### The density of GaAlN2 (P3m1) as a function of biaxial strain in the (0001) plane

This exercise finds the biaxial strain in the (0001) plane giving GaAlN2 (P3m1) a density of 4.899 g/cm³, within 0.010 g/cm³. All runs are PBE calculations in VASP 6.6.1. The choice of settings is limited to -3.6, -2.4, -1.2 and 0 %.

The first run, at 0 %, gives 4.624 g/cm³. It is known that stretching a crystal usually lowers its density. The value so far is too low, so the next run uses -2.4 %, with a result of 4.800 g/cm³. A straight line through the last two runs reaches the target at about -3.8 %. The nearest available setting is -3.6 %, which gives 4.893 g/cm³. The deviation from the target of 4.899 g/cm³ is within the tolerance, so no further runs are needed.